This entry searches 14 crystals that contain indium for a minimum direct gap of 1.80 eV. A deviation of 0.08 eV is accepted. Each candidate is calculated in turn with revTPSS in VASP. The crystal structures had been relaxed beforehand with r2SCAN. For each candidate, the mean atomic mass is known in advance:

\begin{tabular}{lrr}
\hline
candidate & structure & mean atomic mass (u) \\
\hline
InBr3 & R-3c & 88.63 \\
Sc2AlInO6 & P-6m2 & 32.77 \\
Al2Ga3InP6 & Cm & 46.98 \\
Zn2AlIn3O8 & R-3m & 45.01 \\
InTlTe2 & I4/mcm & 143.60 \\
AlIn2Sb2As & Imm2 & 95.84 \\
Al3Ga2InN6 & Pm & 34.94 \\
GaIn3P4 & R3m & 67.26 \\
ScZnInO4 & R3m & 41.31 \\
InI & Cmcm & 120.86 \\
AlIn3O6 & R3 & 46.74 \\
Al2InSb2As & Cm & 81.20 \\
ScIn2BN4 & C2/m & 42.68 \\
InCl3 & R-3c & 55.29 \\
\hline
\end{tabular}

For crystals that contain indium, the mean atomic mass and the minimum direct gap tend to move in opposite directions. A higher mean atomic mass usually means a smaller minimum direct gap. The search uses this pattern.

The calculation for InBr3 comes first. Its minimum direct gap is 1.34 eV.

The value is too low. The search moves to a lower mean atomic mass. For GaIn3P4, with 67.26 u, the result is 0.63 eV.

The result for GaIn3P4 moved away from the target. This runs against the rule of thumb. So the mean atomic mass is not all that counts. The search goes on. A result that is too low calls for a lower mean atomic mass. The candidate Sc2AlInO6 has 32.77 u. It yields 2.81 eV.

The linear estimate from the last two results is a mean atomic mass of roughly 48.75 u. Al2Ga3InP6, with 46.98 u, is the closest of those left, and its result is 1.45 eV.

The last two results, joined by a straight line, suggest a mean atomic mass of about 43.32 u. Among those left, ScIn2BN4 (42.68 u) is closest, and it gives 0.26 eV.

The step to ScIn2BN4 went the wrong way. The rule of thumb does not always hold. The mean atomic mass is one factor among others. A result that is too low calls for a lower mean atomic mass. The candidate Al3Ga2InN6 has 34.94 u. It yields 1.76 eV.

This result meets the target of 1.80 eV. The search ends with this crystal.